Among 9 crystals of space group I-4 that contain oxygen, one with a bulk modulus of 57.79 GPa, within 6.00 GPa, is sought. Calculations use SevenNet-0 in SevenNet 0.13.0, for one candidate at a time. The following table lists the volume per atom of the candidates. All values come from earlier calculations.

| candidate | volume per atom (Å³) |
|---|---|
| Zn4SiSnO8 | 12.93 |
| ZrHfTiGeO8 | 10.79 |
| La2NbVO8 | 14.19 |
| YV2InO8 | 11.88 |
| LiPbBO4 | 12.26 |
| Sr2WTeO8 | 15.45 |
| Ca2WTeO8 | 13.66 |
| K2BaGeO4 | 20.98 |
| YTaGe2O8 | 10.94 |

For crystals of space group I-4 that contain oxygen, a larger volume per atom mostly goes with a lower bulk modulus. The search uses this trend to pick candidates.

1. The first candidate is Zn4SiSnO8. Its bulk modulus comes out at 111.19 GPa.
2. This lies above the target. We therefore try Sr2WTeO8, whose volume per atom is larger, at 15.45 Å³. Its result is 61.92 GPa.

This meets the target of 57.79 GPa, so the search ends here.